The aim is to find the pressure at which the lattice parameter a of Cs2TeCl6 (Fm-3m) reaches 10.04 Å, within 0.03 Å. Calculations with PBEsol in the unnamed code are used. Runs can be made at 0, 1, 2 and 3 GPa and at no other settings.

Starting at 3 GPa, the result is 9.91 Å. Because pressure usually shortens the lattice parameters, a value that is too low points to the next setting, 1 GPa. It gives 10.19 Å. A straight line through the two latest results meets the target near 2.1 GPa, so 2 GPa is run next. It gives 10.03 Å. This lies within the tolerance, and the search is complete.